Using VASP with r2SCAN, we calculate the formation energy of 10 crystals that contain titanium one at a time, until one reaches −2.61 eV/atom within 0.09 eV/atom.

From earlier calculations, the mean nearest-neighbour distance of each candidate is already known. The values are listed below.

| candidate | mean nearest-neighbour distance (Å) |
|---|---|
| TiTa5C6 (C2/m) | 2.212 |
| TiZn2Ni (Heusler) | 2.576 |
| Ca2TiSnO6 (P4/mmm) | 2.102 |
| HfTiSi2 (R-3m) | 2.583 |
| MgTiS3 (Cm) | 2.385 |
| CaTiPb2O6 (P4mm) | 2.071 |
| Ti3VSi4 (Pm) | 2.455 |
| HfTiC2 (R-3m) | 2.230 |
| TiVC2 (R-3m) | 2.104 |
| MgTi2O5 (Cmcm) | 1.891 |

For crystals that contain titanium, earlier results suggest a simple trend: the mean nearest-neighbour distance and the formation energy tend to rise together, so a larger mean nearest-neighbour distance mostly means a higher formation energy. We let this trend guide the search. Our starting candidate is HfTiSi2. Its formation energy turns out to be −0.53 eV/atom. We are above the target, and a crystal with a smaller mean nearest-neighbour distance comes next: Ca2TiSnO6, at 2.102 Å. Its result is −2.89 eV/atom. A linear estimate gives a mean nearest-neighbour distance of about 2.159 Å. Among the remaining candidates, TiTa5C6 comes closest at 2.212 Å. It gives −0.81 eV/atom. From a linear estimate based on the last two runs, the target should lie at a mean nearest-neighbour distance near 2.117 Å. The closest candidate left is TiVC2, with 2.104 Å. Its result is −0.83 eV/atom. So the search ends without a match. Taking the results so far together with the rule that guided the search, the crystal we want should have a mean nearest-neighbour distance between 2.102 Å and 2.104 Å, yet none of the candidates we have not tried falls in that range. The closest we came was Ca2TiSnO6, at −2.89 eV/atom.